### A scan over the pressure to reach a wanted lattice parameter a for Si7GeC6 (R3m)

Using VASP with rev-vdW-DF2, we search for the pressure at which Si7GeC6 (R3m) has a lattice parameter a of 3.0568 Å, to within 0.0010 Å. Runs can be done at 0, 1, 2 and 4 GPa, but not at any setting in between or beyond.

A first calculation at 0 GPa yields 3.0689 Å.

The value we have is too high, and we know that pressure usually shortens the lattice parameters. That points us to 2 GPa. This run gives 3.0570 Å.

This lies within the tolerance, and we stop here after two runs.